Finding a crystal with the wanted effective electron mass among crystals that contain hafnium

We look for a crystal with an effective electron mass of 0.42 mₑ, give or take 0.03 mₑ, among 12 crystals that contain hafnium. The effective electron mass is computed for one candidate after another, with PBE in Quantum ESPRESSO. We took structures that had already been relaxed with PBEsol.

From earlier calculations, the minimum direct gap is already known for every candidate:

| candidate | minimum direct gap (eV) |
|---|---|
| HfGe5N8 (I-4) | 1.53 |
| Mg2ZrHfO6 (Fm-3m) | 0.82 |
| HfSnN2 (Ima2) | 1.68 |
| Hf2SiSnO8 (I-4m2) | 3.60 |
| HfNF (half-Heusler) | 4.27 |
| HfSnPb2O6 (I4mm) | 2.75 |
| Ba2ZrHfO6 (P4/mmm) | 3.53 |
| HfTiPb2O6 (R3m) | 2.78 |
| ZrHfGeSnO8 (Pm) | 2.14 |
| HfO2 (P4_2/mnm) | 4.06 |
| ZrHfPb2O6 (P4mm) | 2.68 |
| ZrHf2SiO8 (I-4m2) | 4.30 |

For crystals that contain hafnium, earlier calculations suggest that the minimum direct gap and the effective electron mass tend to rise together: a larger minimum direct gap mostly means a larger effective electron mass. That guides which candidate to try.

To start, we calculate Hf2SiSnO8 and get 0.56 mₑ. The value lies above the target, and HfTiPb2O6, whose minimum direct gap of 2.78 eV is smaller, is tried next. The result is 1.21 mₑ. This time the rule of thumb did not hold: HfTiPb2O6 took us further from the target. So the minimum direct gap is not all that matters here. The search goes on. Being too high, this points towards a smaller minimum direct gap. The candidate Mg2ZrHfO6, with a minimum direct gap of 0.82 eV, gives 0.25 mₑ. Following a straight line through the two latest results, we aim for a minimum direct gap of about 1.17 eV. That points to HfGe5N8 (1.53 eV), which gives 0.23 mₑ. With HfGe5N8, the result went the wrong way despite the rule of thumb. The minimum direct gap is not the whole story, but we continue. A result that is too low calls for a larger minimum direct gap. The candidate ZrHfGeSnO8 has 2.14 eV. It yields 0.39 mₑ. With that, the crystal we were after is found, after five runs.